Which of 10 oxygen vacancies in crystals that contain oxygen has a defect formation energy of 3.944 eV within 0.090 eV? Candidates are calculated one at a time with PBEsol in Quantum ESPRESSO. Known maximum shifts of a host atom of the candidates, from earlier calculations, are as follows.

| candidate | crystal structure | defect | max. shift of a host atom (Å) |
|---|---|---|---|
| MgGa2O4 | Imma | O vacancy (next to 3 Ga and 1 Mg), cell of 27 atoms | 0.257 |
| K3Ta2NbO9 | P4/mmm | O vacancy (site 2 of 4), cell of 29 atoms | 0.166 |
| Zn3BeO4 | I-42m | O vacancy, cell of 31 atoms | 0.358 |
| Li2SiO3 | Cmc2_1 | O vacancy (4-fold site), cell of 35 atoms | 0.264 |
| ZrTi2GeO8 | Pm | O vacancy (site 7 of 8), cell of 23 atoms | 0.237 |
| SrSiO3 | cubic perovskite | O vacancy, cell of 39 atoms | 0.030 |
| SiO2 | Ima2 | O vacancy (site 3 of 3), cell of 35 atoms | 0.343 |
| Li3ClO | Pm-3m | O vacancy, cell of 39 atoms | 0.068 |
| WO3 | P4/nmm | O vacancy (next to 1 W), cell of 31 atoms | 0.367 |
| ZrHf2TiO8 | Pm | O vacancy (next to 3 Hf and 1 Zr), cell of 23 atoms | 0.084 |

For oxygen vacancies in crystals that contain oxygen, earlier results show that those with a larger maximum shift of a host atom mostly have a lower defect formation energy. The next candidate is chosen on this basis.

The O vacancy in SiO2 is calculated first. Its defect formation energy is 5.375 eV.

To bring the value down, a crystal with a larger maximum shift of a host atom is taken: the O vacancy in WO3, at 0.367 Å. Its result is 3.882 eV.

This is the crystal sought, and the search ends.